The question here concerns FeNi (P4/mmm): what thickness of a film with (110) faces brings its net spin moment per atom to 1.663 μB, give or take 0.002 μB? Calculations with LDA, carried out in SIESTA 5.4.2, provide the answer. The structures used here were not relaxed with the same method but had been relaxed beforehand with PBEsol. Runs can be made at 3.5, 5.2, 7 and 8.7 Å, but not at values in between or beyond these.

At 3.5 Å, the initial run gives a value of 1.773 μB. The first run already used a setting at one end of the available range, and its value came out too high. Only settings on one side of it are therefore left to try, so the search moves on to 5.2 Å, which gives 1.724 μB. That step was in the right direction but too small, and a run further along at 8.7 Å yields 1.664 μB. This lies within the tolerance of the target, so the search ends here.